The target is a density of 7.30 g/cm³ for Bi2Te2S (R-3m), within 0.01 g/cm³. To find the share of Te replaced by Se that gives it, runs with rev-vdW-DF2 in VASP 6.6.1 were made. For this search, the permitted settings are 0, 25, 50, 75 and 100 % and no others.

With the first setting, 25 %, the value is 7.34 g/cm³. The result exceeds the target. To find which way to move, a second run is made at 75 %, with 7.26 g/cm³.

Drawing a straight line through the last two results puts the target near 50 %, so the next run is at 50 %. It gives 7.30 g/cm³. This lies within the tolerance, and the search ends here.

The table below gives every run in the order of execution.

| share replaced (%) | density (g/cm³) |
|---|---|
| 25 | 7.34 |
| 75 | 7.26 |
| 50 | 7.30 |